**Finding a suitable elastic constant C12 among crystals with the fcc structure**

Which of 9 crystals with the fcc structure has an elastic constant C12 of 107.3 GPa, within 9.0 GPa? To answer this, we calculate the elastic constant C12 with PET-OMAD-S in UPET 0.3.1, one candidate at a time.

Each candidate's volume per atom has been calculated before, and the values are summarised below.

| candidate | volume per atom (Å³) |
|---|---|
| Zr | 22.212 |
| Hf | 21.639 |
| Re | 14.606 |
| Ir | 14.034 |
| Au | 16.938 |
| La | 33.760 |
| Li | 20.223 |
| Pt | 14.998 |
| Cu | 11.319 |

Earlier results for crystals with the fcc structure show that those with a larger volume per atom mostly have a lower elastic constant C12, and this guides the choice of candidates.

The search starts with Re, which gives 285.3 GPa. This is too high, so a crystal with a larger volume per atom comes next: Zr, with 22.212 Å³. It gives 82.6 GPa. A straight line through the last two results puts the target at a volume per atom of about 21.285 Å³. Of the remaining candidates, Hf comes nearest, with 21.639 Å³, and gives 102.7 GPa. With this result the search ends: this crystal is the one that was looked for.